## Cu (fcc) and its lattice parameter a: a scan of pressure

The aim is to find the pressure at which the lattice parameter a of Cu (fcc) reaches 3.5591 Å, to within 0.0020 Å. This is determined from calculations with PET-OMAD-S in UPET 0.3.1. Calculations are available only at 0, 1.5, 3 and 6 GPa.

Starting at 0 GPa, the result is 3.5641 Å. At this stage the result is too high. It is known that pressure usually shortens the lattice parameters, so the search moved to 3 GPa, which gave 3.5415 Å. The target lies between the results at 0 GPa and 3 GPa, so the next run is at 1.5 GPa, between the two. It gives 3.5526 Å. The target of 3.5591 Å falls between the results of two adjacent settings, 0 GPa and 1.5 GPa, and no available setting lies between these. Neither result is within the tolerance. The best available is 0 GPa, giving 3.5641 Å, and a straight-line estimate places the target near 0.7 GPa.

The runs discussed, in the order in which they were done:

```
pressure (GPa)   a (Å)
0               3.5641
3               3.5415
1.5             3.5526
```